# Searching crystals that contain chlorine for a crystal with a given band gap

For 9 crystals that contain chlorine, the band gap is calculated with PBEsol in the unnamed plane-wave code, candidate by candidate, until one reaches 3.3 eV within 0.1 eV. For each candidate, the shortest interatomic distance is already known from earlier calculations:

| candidate | structure | shortest distance (Å) |
|---|---|---|
| PbClF | P4/nmm | 2.523 |
| SrCl2 | fluorite | 2.991 |
| Rb2LiSbCl6 | Fm-3m | 2.522 |
| LiCl | rock salt | 2.532 |
| Cs2MnCl6 | Fm-3m | 2.263 |
| KCl | rock salt | 3.121 |
| ZrCl4 | P2/c | 2.317 |
| RbCl | CsCl type | 3.366 |
| TlCl | Cmcm | 2.943 |

The choice of candidate follows a trend from earlier results for crystals that contain chlorine: where the shortest interatomic distance is larger, the band gap is mostly larger as well.

The first candidate is Rb2LiSbCl6, with a band gap of 2.8 eV. Too low. The next candidate, LiCl, has a larger shortest interatomic distance of 2.532 Å and gives 6.3 eV. Too high. The next candidate, PbClF, has a smaller shortest interatomic distance of 2.523 Å and gives 3.4 eV. The result is close enough to the target, and the search stops at this crystal.